# Searching among point defects in crystals that contain lithium for a crystal with a chosen defect formation energy

The aim is to find which of 13 point defects in crystals that contain lithium has a defect formation energy of 5.3 eV, within 0.2 eV, calculating one candidate at a time with r2SCAN in VASP.

Each candidate's outward shift of the neighbours, taken from earlier calculations, appears in the following table.

| candidate | crystal structure | defect | mean outward shift of neighbours (Å) |
|---|---|---|---|
| LiNbO2 | P6_3/mmc | Li-on-Nb antisite, cell of 32 atoms | 0.00 |
| LiGaS2 | Pna2_1 | S vacancy (site 2 of 2), cell of 31 atoms | 0.10 |
| CaLi2ZrAs4 | P4mm | As-on-Li antisite, cell of 32 atoms | 0.05 |
| LiPd7 | Fm-3m | Pd vacancy (next to 2 Li and 10 Pd), cell of 31 atoms | −0.05 |
| LiPd2Ge | Heusler | Pd vacancy, cell of 31 atoms | −0.16 |
| Li2Cu2TeSe | P4mm | Te vacancy, cell of 23 atoms | −0.13 |
| LiAlAg2 | Heusler | Li vacancy, cell of 31 atoms | −0.07 |
| NaLiTa2O6 | R3 | Na vacancy, cell of 39 atoms | 0.03 |
| Li3BiO4 | P2/c | Li vacancy (site 2 of 3), cell of 31 atoms | 0.11 |
| Li2AgSn | Heusler | Ag vacancy, cell of 31 atoms | −0.04 |
| Li6VCl8 | Fm-3m | Cl vacancy (5-fold site), cell of 29 atoms | 0.02 |
| LiNbO3 | R3c | Li vacancy, cell of 39 atoms | 0.11 |
| Li2CdGe | Heusler | Ge vacancy, cell of 31 atoms | 0.00 |

Earlier results for point defects in crystals that contain lithium show that those with a larger outward shift of the neighbours mostly have a higher defect formation energy. This guides the choice among the candidates.

1. A first calculation on the Te vacancy in Li2Cu2TeSe yields 2.3 eV.
2. Too low. Next is the Li-on-Nb antisite in LiNbO2, whose outward shift of the neighbours of 0.00 Å is larger, with a result of 2.1 eV.
3. This moved away from the target. Clearly outward shift of the neighbours is not the only factor, as the Li-on-Nb antisite in LiNbO2 shows, and the search continues. Since the result is too low, the Li vacancy in Li3BiO4 is chosen next for its larger outward shift of the neighbours of 0.11 Å, and it gives 5.3 eV.

Here the result is within the tolerance around the target 5.3 eV, so this is the crystal sought.